**Search among crystals of three elements for a wanted mean nearest-neighbour distance**

Calculations with vdW-DF-C09 in SIESTA were run one candidate at a time to find which of 12 crystals of three elements had a mean nearest-neighbour distance of 1.3269 Å, within 0.0400 Å. For all candidates, the mean atomic mass was available in advance, as listed in the following table.

<table>
<tr><th>candidate</th><th>structure</th><th>mean atomic mass (u)</th></tr>
<tr><td>LiH2N</td><td>I-4</td><td>5.74</td></tr>
<tr><td>SiSeS</td><td>P2/m</td><td>46.37</td></tr>
<tr><td>LiMg2Ag</td><td>Heusler</td><td>40.86</td></tr>
<tr><td>TaNbW4</td><td>Cmme</td><td>168.20</td></tr>
<tr><td>VInO4</td><td>Cmmm</td><td>38.29</td></tr>
<tr><td>MgZn2O3</td><td>P3m1</td><td>33.84</td></tr>
<tr><td>Sn2SeS</td><td>Pmm2</td><td>87.11</td></tr>
<tr><td>SnPbO2</td><td>P4/nmm</td><td>89.48</td></tr>
<tr><td>SnPbO3</td><td>cubic perovskite</td><td>74.78</td></tr>
<tr><td>MnAlCu2</td><td>Heusler</td><td>52.25</td></tr>
<tr><td>ZnNiAu2</td><td>P4/mmm</td><td>129.50</td></tr>
<tr><td>CaTiN2</td><td>I-42d</td><td>28.99</td></tr>
</table>

The choice of the next candidate followed earlier results for crystals of three elements, in which a higher mean atomic mass was mostly accompanied by a larger mean nearest-neighbour distance.

CaTiN2 was taken first, and its mean nearest-neighbour distance came out at 2.0411 Å.

That was too high, so a crystal with a lower mean atomic mass came next: LiH2N, whose mean atomic mass was 5.74 u. It gave 1.3107 Å.

This was the crystal we had been looking for, and the search ended there.